### Locating a crystal with a specified work function among films that contain silicon

Among 10 films that contain silicon, a crystal with a work function of 4.05 eV, within 0.05 eV, was sought. Candidates were calculated one after another with r2SCAN in the unnamed code. The table below lists the mean nearest-neighbour distance of the candidates, as obtained in earlier calculations.

| candidate | crystal structure | film | mean nearest-neighbour distance (Å) |
|---|---|---|---|
| Y2Sc2Si3(11-20) | P-6m2 | 11.8 Å | 2.66 |
| TiNi8Si2Ge(010) | – | 10 Å, Ti at the surface | 2.30 |
| NiPtSiGe(010) | P2_1/m | 5.4 Å | 2.30 |
| Hf13Ta2Si10(101) | – | 8 Å, Ta at the surface | 2.59 |
| LuRu2Si2(100) | I4/mmm | 4.2 Å | 2.46 |
| NiRuSi2(100) | Pmn2_1 | 4.5 Å | 2.30 |
| HfTiSi2Ge2(110) | F222 | 10.7 Å | 2.56 |
| Si3C(11-20) | R3m | 9.9 Å | 1.99 |
| Ni2SiGe(010) | Pmc2_1 | 17.2 Å | 2.28 |
| SiC(11-20) | R-3m | 7.7 Å | 1.69 |

For films that contain silicon, a larger mean nearest-neighbour distance had mostly coincided with a smaller work function in earlier results, so candidates were selected with this in mind.

For the first candidate, Y2Sc2Si3(11-20), the calculation gave a work function of 3.67 eV.

This was too low, so a crystal with a smaller mean nearest-neighbour distance was tried next: HfTiSi2Ge2(110), with a mean nearest-neighbour distance of 2.56 Å. It gave 4.06 eV.

The search therefore ended with this crystal, which came within the tolerance of the target.